For CsKSnCl6 (F-43m), a volume per atom of 32.24 Å³ is wanted, with a tolerance of 0.02 Å³. The strain along [001] under uniaxial stress is changed from run to run, and the volume per atom is calculated each time with MACE-MPA-0 in MACE 0.3.16. Runs are restricted to a fixed set of settings, namely -2.4, -1.6, -0.8 and 0 %.

The search is started at -1.6 %, where 32.03 Å³ is obtained. So far the result is too low. It is known that stretching a crystal usually gives it more volume. Accordingly, 0 % is tried next, and 32.25 Å³ is obtained.

The difference from the target, 32.24 Å³, is now within the tolerance, so the search can be ended. If the runs are interpolated, exactly 32.24 Å³ would be reached at about -0.073 %.